Our task is to find the biaxial strain in the (001) plane at which ThTc2Si2 (I4/mmm) has an in-plane stress of 0.750 GPa, within 0.200 GPa. Calculations with PBEsol, run in the unnamed code, will answer it. We can carry out runs at -1.6, -0.8, +0.8 and +1.6 % and at no other settings.

We begin at −0.8 % and obtain −1.110 GPa. So far the value is too low. Physics gives a clear hint here: more stretching needs more tensile stress. Following that hint, we move to +1.6 % and obtain 1.369 GPa. A linear estimate from the last two runs puts the target near +1.00 %. The nearest setting we can use is +0.8 %, and it gives 0.882 GPa. This meets the tolerance, and no further runs are needed.